Adjusting thickness of a film with (11-20) faces to reach a set band gap for LiCuBrCl (P3m1)

Runs with PBEsol in the unnamed plane-wave code are used to locate the thickness of a film with (11-20) faces at which the band gap of LiCuBrCl (P3m1) equals 2.39 eV, within 0.03 eV. Settings that can be run are limited to 3.9, 7.8, 11.6 and 15.5 Å.

First run at 11.6 Å: 2.29 eV.

Below target. To find the direction, a second run at 3.9 Å: 2.52 eV.

The target lies between the results at 3.9 Å and 11.6 Å. Next run at 7.8 Å, between them: 2.39 eV.

That meets the target: at 7.8 Å, 2.39 eV, after three runs.